The aim is to find, among 10 sheets that contain chlorine, a crystal whose electron affinity is within 0.1 eV of 5.1 eV. Each candidate is calculated in turn with PBE in the unnamed plane-wave code.

The table lists the band gap of each candidate from previous calculations.

```
candidate   band gap (eV)
MgMnZn2Cl8           2.15
ZnCl2                4.47
MgZnCl4              4.49
NiCl2                1.20
CrClO                0.73
MgCl2                5.98
AlCl3                5.51
GaCl3                3.88
MnZnCl4              1.89
InCl3                3.74
```

Since earlier results for sheets that contain chlorine show that a larger band gap mostly goes with a smaller electron affinity, the choice follows this trend.

1. The search begins with MnZnCl4, with an electron affinity of 4.5 eV.
2. This is too low, so a crystal with a smaller band gap follows: CrClO (0.73 eV), which gives 5.0 eV.

This is the crystal sought, and the search ends.